# A screen of crystals that contain tin for a target band gap

Using mBJ in VASP 6.6.1, we went through 10 crystals that contain tin one candidate at a time, looking for one with a band gap of 3.23 eV, within 0.10 eV. The crystal structures had been relaxed with r2SCAN before these calculations.

We start from the mean atomic mass, known in advance for all candidates:

| candidate | structure | mean atomic mass (u) |
|---|---|---|
| BaSr2Sn4PbO12 | I4/mmm | 59.3 |
| Sr3Sn2O7 | Cmcm | 51.0 |
| Si11Sn | C2 | 35.6 |
| Li8GeSnO8 | Amm2 | 20.8 |
| Si3SnO8 | Pmmm | 27.6 |
| CaSn2PbO6 | P4/mmm | 58.1 |
| Ba2TiSnO6 | P4/mmm | 53.7 |
| ZnSnAsP | Cc | 72.5 |
| Hf2Sn2SeS7 | Cm | 74.8 |
| Si4SnC5 | I-4m2 | 29.1 |

Among crystals that contain tin, a higher mean atomic mass has mostly gone together with a smaller band gap in earlier results. This trend guides which candidate we try next.

We begin with Hf2Sn2SeS7, whose band gap comes out at 1.00 eV.

This is too low, so we turn to a crystal with a lower mean atomic mass: Sr3Sn2O7, whose mean atomic mass is 51.0 u. It gives 3.77 eV.

From a linear estimate based on the last two results, the target corresponds to a mean atomic mass near 55.6 u. The closest remaining candidate is Ba2TiSnO6 (53.7 u), which yields 3.26 eV.

This is close enough to 3.23 eV to satisfy the tolerance, and we take this crystal as the result.